Finding a given effective hole mass among crystals that contain zinc

The effective hole mass of 11 crystals that contain zinc is calculated one by one with PBE (CP2K) until one reaches 1.16 mₑ within 0.04 mₑ. Before the runs, all structures had been relaxed with PBEsol.

From earlier calculations, band gap is already available for each candidate:

```
candidate          band gap (eV)
Zn8Cd2TeSeS8 (Pm)           0.63
Mn2ZnCdTe4 (Cm)             0.32
MgZn4Cd3O8 (P3m1)           0.45
ZnCdGeSnO6 (R3)             1.48
ZnS (wurtzite)              2.27
Mg2ZnO3 (I4/mmm)            2.36
Zn2In2CdO6 (R3m)            0.42
Zn2SiGeN4 (Pc)              2.73
ZnS (P6_3mc)                2.20
MgZn7O8 (Pm)                1.02
Mg3Zn3W2N8 (Pm)             3.03
```

Previous results for crystals that contain zinc: larger band gap, mostly larger effective hole mass. Used to order the candidates. Began with Mn2ZnCdTe4, which gives 0.21 mₑ. Below target, so larger band gap next: ZnS (P6_3mc), band gap 2.20 eV, gives 0.40 mₑ. To bring the result up, Mg3Zn3W2N8 is calculated next, with a larger band gap of 3.03 eV. It gives 1.39 mₑ. From the last two results, linearly, target at band gap ≈ 2.84 eV. Zn2SiGeN4 comes closest with 2.73 eV and gives 1.06 mₑ. Search closed without a match. From the results so far and the rule guiding the search, the wanted crystal should have a band gap between 2.73 eV and 3.03 eV. None of the untried candidates falls in that range. Closest result: Zn2SiGeN4, at 1.06 mₑ. Stopped after four runs.